Which of these 13 crystals of space group P4_12_12 reaches an effective hole mass of 0.5 mₑ, within 0.1 mₑ? Candidates are calculated singly with PBEsol in VASP 6.6.1. Start from minimum direct gap, known for each candidate from earlier calculations.

```
candidate  minimum direct gap (eV)
ZnP4                         0.815
LiGaO2                       3.287
SiS2                         2.800
SiO2                         5.552
GeS2                         2.193
SiSe2                        2.029
LiInO2                       1.722
LiAlO2                       4.628
CO2                          6.654
NaAlO2                       3.629
SnF2                         3.660
TeO2                         2.926
LiScO2                       4.262
```

Earlier results for crystals of space group P4_12_12 show minimum direct gap and effective hole mass mostly rising together: a larger minimum direct gap, a larger effective hole mass. The next candidate is chosen accordingly. We start with LiAlO2: 2.5 mₑ. Since the value is too high, LiInO2 follows, its minimum direct gap being smaller at 1.722 eV. It yields 1.2 mₑ. Too high, so the next pick has a smaller minimum direct gap: ZnP4, 0.815 eV, giving 0.5 mₑ. The search ends here: this crystal is the one sought, after three runs.